# Search for the biaxial strain in the (001) plane that gives SrTe (rock salt) a target band gap

At which biaxial strain in the (001) plane does SrTe (rock salt) have a band gap of 1.351 eV? A deviation of up to 0.008 eV is accepted. The search uses PBEsol+SOC calculations run in FLEUR. The geometries come from a prior relaxation with PBEsol. Only the settings -1.6, -0.8, 0, +0.8 and +1.6 % are available for runs.

The first setting is +0.8 %. It yields 1.321 eV. This value is too low. One run does not show which way to go. A second run is therefore made at −0.8 %. It gives 1.242 eV. By a straight line through the last two points, the target lies near +1.41 %. +1.6 % is the nearest setting available. It yields 1.353 eV. The condition is fulfilled. No further runs are needed.

The following table gives every run described so far. The rows follow the order in which the runs were made.

```
strain (%)	band gap (eV)
0.8	1.321
-0.8	1.242
1.6	1.353
```